Finding the biaxial strain in the (0001) plane that gives Ga3InSe4 (P3m1) a target volume per atom

At which biaxial strain in the (0001) plane does the volume per atom of Ga3InSe4 (P3m1) reach 24.156 Å³, within 0.020 Å³? Calculations with PBEsol+D3 in GPAW answer this. Calculations are available only at the following settings: -1.5, -1, -0.5 and 0 %.

Starting at 0 %, the run gives 24.616 Å³. So far the result is too high. It is known that stretching a crystal usually gives it more volume. The search therefore continues with -1 % and obtains 24.313 Å³.

A straight line through the last two runs reaches the target at about -1.52 %. The nearest available setting is -1.5 %, which gives 24.159 Å³. That falls within the tolerance, which ends the search. It took three runs in total.